Calculations at the HSE03 level in VASP 6.6.1 are used here to find, one by one, which of 11 films with (001) faces has an ionisation energy of 5.5 eV, within 0.1 eV. As input, the calculations used structures previously relaxed with PBEsol.

Each candidate's band gap, taken from earlier calculations, appears in the following table.

<table>
<tr><th>candidate</th><th>crystal structure</th><th>film</th><th>band gap (eV)</th></tr>
<tr><td>RbI(001)</td><td>–</td><td>8 Å, Rb at the surface</td><td>4.565</td></tr>
<tr><td>ZrHfO4(001)</td><td>P2_1/c</td><td>8.0 Å</td><td>4.597</td></tr>
<tr><td>TlI(001)</td><td>–</td><td>8 Å, Tl at the surface</td><td>3.679</td></tr>
<tr><td>Sr3Cd2O5(001)</td><td>–</td><td>13 Å, Cd at the surface</td><td>1.432</td></tr>
<tr><td>TiO2(001)</td><td>I4_1/amd</td><td>21.5 Å</td><td>2.574</td></tr>
<tr><td>Gd2YN3(001)</td><td>–</td><td>7 Å, Gd at the surface</td><td>0.329</td></tr>
<tr><td>YN(001)</td><td>–</td><td>7 Å, Y at the surface</td><td>1.067</td></tr>
<tr><td>ThS2(001)</td><td>Pnma</td><td>12.8 Å</td><td>2.201</td></tr>
<tr><td>MnF2(001)</td><td>rutile</td><td>9.9 Å</td><td>3.347</td></tr>
<tr><td>KI(001)</td><td>–</td><td>8 Å, K at the surface</td><td>4.495</td></tr>
<tr><td>SnSiO4(001)</td><td>P-42_1m</td><td>11.9 Å</td><td>1.409</td></tr>
</table>

For films with (001) faces, earlier results indicate that ionisation energy is mostly higher where band gap is larger. The search uses this to pick candidates. For the first candidate, MnF2(001), the ionisation energy comes out at 5.8 eV. Since the result is above the target, TiO2(001) is chosen next for its smaller band gap of 2.574 eV. Its result is 7.0 eV. That is further from the target than before, so the band gap of TiO2(001) did not predict it well. The search continues. Since the result is too high, YN(001) is chosen next for its smaller band gap of 1.067 eV, and it gives 3.6 eV. Next, ThS2(001) is chosen, since its band gap of 2.201 eV lies nearest to the 1.909 eV given by a straight line through the last two results. It gives 5.5 eV. Being within the tolerance, this crystal concludes the search.